Which of 10 crystals that contain antimony has a maximum zone-centre phonon frequency without LO shift of 169 cm⁻¹, within 10 cm⁻¹? To answer this, SevenNet-0 calculations are run in SevenNet 0.13.0 on one candidate after another. The following table collects the volume per atom of every candidate, taken from earlier calculations.

| candidate | volume per atom (Å³) |
|---|---|
| Ba2BiSbS6 (C2/m) | 27.583 |
| LiMn6In3Sb3 (P-6m2) | 17.787 |
| Ca2SbPS6 (Fm-3m) | 22.899 |
| AlGaInSb3 (Cm) | 32.213 |
| K4AgAuBiSb (Cm) | 35.510 |
| TiCrCo2Sb2 (R3m) | 17.053 |
| Na2NbSbO6 (R-3) | 12.186 |
| CaSbBr (Fmmm) | 30.295 |
| Ni3Si5Sb (P3m1) | 14.655 |
| AlGaIn2Sb4 (Cm) | 33.276 |

The choice was guided by a trend seen in earlier results for crystals that contain antimony, namely that a larger volume per atom mostly comes with a lower maximum zone-centre phonon frequency without LO shift.

The first calculation is made for Ba2BiSbS6 and gives 308 cm⁻¹.

As this is above the target, the next candidate is AlGaIn2Sb4, whose volume per atom of 33.276 Å³ is larger. Its calculation yields 276 cm⁻¹.

Since the result lies above the target, the next candidate should have a larger volume per atom. This is K4AgAuBiSb, with 35.510 Å³, and its calculation gives 170 cm⁻¹.

This value meets the target within the tolerance, so this crystal is the one being looked for.